I search 16 crystals that contain tellurium for a volume per atom of 23.5 Å³, allowing 0.7 Å³. One candidate at a time, I compute the volume per atom with revTPSS in VASP.

For every candidate the mean atomic mass is known beforehand:

```
candidate   structure  mean atomic mass (u)
SnPb4Te4Se        R3m                153.69
ZnCdTe2           R3m                108.25
TeSe2        P4_32_12                 95.18
Li2SnTeO6          R3                 35.62
AsTe        rock salt                101.26
SnTe        rock salt                123.16
Pb4TeS3         Pm-3m                131.57
MgCdTe2          P3m1                 97.98
Pb3Te2S         P-3m1                151.48
Sn3Te2Se        P-3m1                115.05
ZrTe        NiAs type                109.41
CdPb4Te4Se        R3m                153.06
Mg3TeO2         P-3m1                 38.75
Ge3Te2Se       I4/mmm                 92.01
CdHgTeSe         Pmm2                129.89
MnZnTeSe         P3m1                 81.72
```

Earlier results for crystals that contain tellurium show that those with a higher mean atomic mass mostly have a larger volume per atom. I use this to choose the next candidate.

First I calculate ZnCdTe2: 31.7 Å³.

Too high. I move to a lower mean atomic mass and choose Ge3Te2Se (92.01 u), which gives 24.0 Å³.

With this I have found the crystal for the target of 23.5 Å³ after two runs.